Calculations with PBEsol in SIESTA are carried out at several values of the share of Te replaced by S until the band gap of AgInTe2 (I-42d) lies within 0.01 eV of 0.18 eV. The available runs are limited to the settings 25, 50, 75 and 100 %.

The initial run is made at 100 % and gives 0.39 eV.

At the extreme setting used first, the value was too high. This leaves only the settings on one side to be tried. The run at 50 % gives 0.27 eV.

From the last two runs, a linear estimate puts the target at about 12 %. At 25 %, the nearest setting to this, the result is 0.18 eV.

That result lies within the tolerance, and the search is complete.